We have 11 crystals that contain yttrium and want the one whose formation energy is -2.119 eV/atom, give or take 0.100 eV/atom. Each candidate is calculated separately with WC in SIESTA 5.4.2.

The mean atomic mass is already known for every candidate, as listed below.

| candidate | mean atomic mass (u) |
|---|---|
| Y3GaN4 (R-3m) | 49.06 |
| KYHf2S6 (Amm2) | 67.73 |
| Ba2YTaO6 (C2/m) | 64.05 |
| YZn5 (P6/mmm) | 69.30 |
| YAlPt (P-62m) | 103.66 |
| LaY2ScO6 (P3m1) | 45.77 |
| YScGaInN4 (P2/m) | 46.80 |
| Na2YTe2F (Cmmm) | 68.18 |
| LiYF4 (I4_1/a) | 28.64 |
| Y3InN4 (R-3m) | 54.70 |
| Li2LuYF8 (I-4) | 35.81 |

Looking at earlier results for crystals that contain yttrium, the ones with a higher mean atomic mass mostly show a higher formation energy, so the mean atomic mass serves as a guide in the choice. Starting with Ba2YTaO6, the result is -3.399 eV/atom. The result is below the target, so I moved to a crystal with a higher mean atomic mass, namely YZn5 (69.30 u). That gives -0.312 eV/atom. A linear estimate from the last two results suggests a mean atomic mass of about 66.23 u. Among those left, KYHf2S6 is closest with 67.73 u. Its result is -1.653 eV/atom. Result after three runs: no crystal found. What we computed and the rule behind the search both point to a mean atomic mass between 64.05 u and 67.73 u for the crystal we are after. Every untried candidate falls outside that range. The closest was KYHf2S6, at -1.653 eV/atom.